# Screening of crystals of space group C2/c by band gap

Among 11 crystals of space group C2/c, one with a band gap of 3.2 eV, within 0.2 eV, was sought. Each candidate was calculated in turn with HSEsol in VASP. Relaxation of the structures had been done with PBEsol, ahead of the calculations listed here.

For all candidates the mean atomic mass was known in advance:

\begin{tabular}{lr}
\hline
candidate & mean atomic mass (u) \\
\hline
ScTaO4 & 48.32 \\
SrC2S2N2 & 29.11 \\
CaCoSi2O6 & 25.12 \\
Li3HF2 & 9.97 \\
NiP2 & 40.21 \\
CaZnSi2O6 & 25.76 \\
NaScSi2O6 & 22.01 \\
Li2ZrO3 & 25.52 \\
Bi2Te3 & 160.15 \\
SbO2 & 51.25 \\
NaInSi2O6 & 29.00 \\
\hline
\end{tabular}

Among crystals of space group C2/c, earlier results had shown that the band gap was mostly smaller where the mean atomic mass was higher. The candidates were picked with this in mind.

The first candidate was Bi2Te3, with a band gap of 0.4 eV. The value was below the target. A lower mean atomic mass was needed, and ScTaO4, at 48.32 u, gave 5.3 eV. Being too high, the result pointed to a higher mean atomic mass. SbO2 (51.25 u) was calculated next and gave 3.3 eV. Its result matched 3.2 eV within the tolerance, which made it the crystal looked for.